### CoPd3Si3Ge (Pm): determination of the pressure required for a specified lattice parameter b

This memo sets out a search for the pressure giving CoPd3Si3Ge (Pm) a lattice parameter b of 3.299 Å within 0.004 Å, using PET-MAD-S 1.6 calculations in UPET 0.3.1. Calculations can only be run at the following settings: 0, 2, 4 and 8 GPa.

A first calculation at 0 GPa yields 3.381 Å. The result stands too high, and pressure usually shortens the lattice parameters. On that basis 4 GPa is chosen next and gives 3.338 Å. The last two runs, joined by a straight line, point to about 7.6 GPa. The run at 8 GPa, the nearest available, gives 3.296 Å. The target is met at 8 GPa, with 3.296 Å. The search took three runs.